The question considered is which of 11 crystals that contain gold reaches a mean nearest-neighbour distance of 2.489 Å, with a tolerance of 0.020 Å. The mean nearest-neighbour distance is computed candidate by candidate, with PET-OMat-S in UPET.

For every candidate, the mean atomic mass is available in advance, as shown here.

| candidate | structure | mean atomic mass (u) |
|---|---|---|
| ScHfGaAu | F-43m | 122.5 |
| ZnAu2SiSe4 | I-4 | 100.4 |
| Ni3Au | Pmmm | 93.3 |
| ZnAu5 | R32 | 175.0 |
| CuAuPd | P2/c | 122.3 |
| Co5AuSn6 | P-3m1 | 100.3 |
| BeAu | CsCl type | 103.0 |
| Zr3HfIn6Au6 | I-42m | 145.2 |
| MgAu3 | P6_3/mmc | 153.8 |
| AgAu2Pt3 | C2 | 181.2 |
| YMgAuSn | F-43m | 107.2 |

The search draws on a tendency seen in earlier results for crystals that contain gold, where those with a higher mean atomic mass mostly also have a larger mean nearest-neighbour distance.

ZnAu5 is taken first. Its mean nearest-neighbour distance comes out as 2.906 Å. To bring the result down, a crystal with a lower mean atomic mass is chosen, namely CuAuPd at 122.3 u, and it yields 2.666 Å. The value is above the target. Next comes a crystal with a lower mean atomic mass: Co5AuSn6, at 100.3 u. Its result is 2.563 Å. As the result exceeds the target, the next candidate should have a lower mean atomic mass. Ni3Au, with 93.3 u, yields 2.488 Å. The search therefore ends with this crystal, having required four runs in total.